**Finding the biaxial strain in the (001) plane that gives NbAs (I4_1md) the minimum optical phonon frequency we want**

At what biaxial strain in the (001) plane does the minimum optical phonon frequency of NbAs (I4_1md) reach 142.6 cm⁻¹, to within 0.4 cm⁻¹? In this example we answer that question with PBEsol calculations in VASP. You cannot pick any setting you like, though. A run can be carried out at -2, -1, 0, +1 and +2 % only.

At 0 %, the first run comes out at 148.4 cm⁻¹. The value is too high, but with only one run we do not yet know which direction to take. A second run at −2 % gives 150.6 cm⁻¹. The result moved away from the target, so we turn round and try +1 %, which gives 142.8 cm⁻¹. This is within the tolerance, so we can stop. At +1 % we have 142.8 cm⁻¹, after three runs in total.